Picking one of the films with (001) faces by its electron affinity

We look for a crystal with an electron affinity of 4.43 eV, within 0.10 eV. There are 13 films with (001) faces to choose from. Each candidate is calculated on its own, with r2SCAN in GPAW. The table below shows the band gap for each candidate. These values come from earlier calculations.

| candidate | crystal structure | film | band gap (eV) |
|---|---|---|---|
| MgC2(001) | I4/mmm | 8.4 Å | 3.0 |
| AgCl(001) | rock salt | 5.4 Å | 1.9 |
| ZrO2(001) | P4_2/mnm | 8.1 Å | 3.5 |
| CsReO4(001) | I4_1/amd | 14.7 Å | 4.5 |
| SiO2(001) | C2/c | 10.3 Å | 2.7 |
| LuVO4(001) | I4_1/a | 8.2 Å | 2.9 |
| PbF2(001) | Pnma | 11.5 Å | 4.8 |
| SiSn(001) | Pmma | 18.3 Å, H-capped | 0.3 |
| RbBSe3(001) | P2_1/c | 11.9 Å | 1.9 |
| AlGaS3(001) | C2/m | 6.8 Å | 2.4 |
| ZrTiO4(001) | C2/m | 7.2 Å | 3.3 |
| InAs(001) | Pa-3 | 11.1 Å | 0.6 |
| BaWO4(001) | I4_1/a | 12.5 Å | 5.0 |

Among films with (001) faces, the electron affinity is mostly smaller where the band gap is larger. This is known from earlier results. We choose candidates with it in mind. For AgCl(001), the first candidate, the electron affinity is 4.14 eV. The value is below the target. So the next crystal should have a smaller band gap. InAs(001) has 0.6 eV, and it gives 4.39 eV. This matches the target of 4.43 eV. The search ends here.